Here the biaxial strain in the (001) plane is varied until the calculated minimum direct gap of Li3Ag2F5 (Immm) lies within 0.010 eV of 1.600 eV. All runs use r2SCAN in the unnamed plane-wave code. These calculations start from structures relaxed in a preceding step with PBEsol. Calculations are limited to a fixed set of settings, namely -1.6, -0.8, 0, +0.8 and +1.6 %.

The search begins at 0 %, where the calculation gives 1.675 eV. As the result is too high and the direction of change is not yet known, the workflow tries +0.8 % next and obtains 1.746 eV. A linear estimate based on the last two runs gives about -0.85 %, and the run at the nearest available setting, -0.8 %, results in 1.601 eV. This meets the target within the allowed tolerance, and the search ends with three runs in total.

The following table gathers the runs from the preceding steps, kept in the order in which they were made.

| strain (%) | minimum direct gap (eV) |
|---|---|
| 0 | 1.675 |
| 0.8 | 1.746 |
| -0.8 | 1.601 |